Adjustment of biaxial strain in the (001) plane toward a set band gap for BiVO4 (I4_1/amd)

The band gap of BiVO4 (I4_1/amd) was to be brought to 2.53 eV, within 0.02 eV, by choosing the biaxial strain in the (001) plane. Each run used PBE in VASP. Runs were possible only at -2.4, -1.2, 0, +1.2 and +2.4 %.

The search started at 0 %, which gave 2.64 eV. Since the result was too high and the direction was not yet known, a run at +2.4 % was added. It returned 2.83 eV. A straight line through the last two runs reached the target at about -1.4 %. The nearest available setting, -1.2 %, gave 2.53 eV. The tolerance was met at this point, and the search for 2.53 eV was complete.

For reference, each run is listed below in order of execution.

| strain (%) | band gap (eV) |
|---|---|
| 0 | 2.64 |
| 2.4 | 2.83 |
| -1.2 | 2.53 |